## Finding a target minimum direct gap among crystals of space group Cmc2_1

The goal is a minimum direct gap of 1.00 eV, with a tolerance of 0.07 eV. We go through 9 crystals of space group Cmc2_1 one at a time and calculate the minimum direct gap with LDA in SIESTA. A relaxation with PBEsol precedes these calculations and supplies the crystal structures.

The mean atomic mass of each candidate is already known and appears in the table below.

| candidate | mean atomic mass (u) |
|---|---|
| MgPb2Se2S | 104.8 |
| NaSi2N3 | 20.2 |
| Sr2YInSe5 | 86.0 |
| Zr3N2O3 | 43.7 |
| Ba2YInSe5 | 97.0 |
| Ca2YInSe5 | 75.4 |
| MgZn2Se2S | 57.5 |
| YInPb2Se5 | 112.6 |
| MgCd2Se2S | 73.2 |

Among crystals of space group Cmc2_1, a higher mean atomic mass mostly goes with a smaller minimum direct gap, according to earlier results. The search uses this to choose among the candidates. The search begins with MgZn2Se2S. Its minimum direct gap comes out at 2.02 eV. The result lies above the target. We move to a higher mean atomic mass and take Sr2YInSe5 (86.0 u), which yields 1.20 eV. The last two results suggest, by a linear estimate, a mean atomic mass of about 93.0 u, so the next candidate is Ba2YInSe5 (97.0 u). Its result is 1.01 eV. The search therefore ends with this crystal as the one sought.